At which biaxial strain in the (001) plane does the density of Zr2Al (I4/mcm) come to 5.557 g/cm³, within a tolerance of 0.006 g/cm³? To answer this, a series of PET-OMat-S calculations was run in UPET 0.3.1. Calculations are available only at -0.8, 0, +0.8 and +1.6 %, so the answer can be given only in terms of these settings.

The first run, at 0 %, gives 5.515 g/cm³. It is established that stretching a crystal usually lowers its density. As the value found up to this point is too low, the search continued at -0.8 %, where the calculation gave 5.555 g/cm³. With this value inside the tolerance, the search is complete, having taken two runs in total.